We want to find the biaxial strain in the (001) plane at which MnSi (P2_13) attains a mean nearest-neighbour distance of 2.2740 Å, to within 0.0007 Å. This is done with a series of calculations using PBE in GPAW. Runs can be made at -1.5, -1, -0.5 and 0 %, but not at values in between or beyond these.

A first calculation at 0 % returns 2.2870 Å. The result up to this point is too high. It is known that stretching a crystal usually moves its atoms apart, so the setting has to be shifted accordingly, and with -1 % the calculation gives 2.2782 Å.

A straight line through the last two runs reaches the target at about -1.48 %. The nearest available setting is -1.5 %, and there the result is 2.2737 Å. This meets the target of 2.2740 Å within the tolerance, and so the search is finished.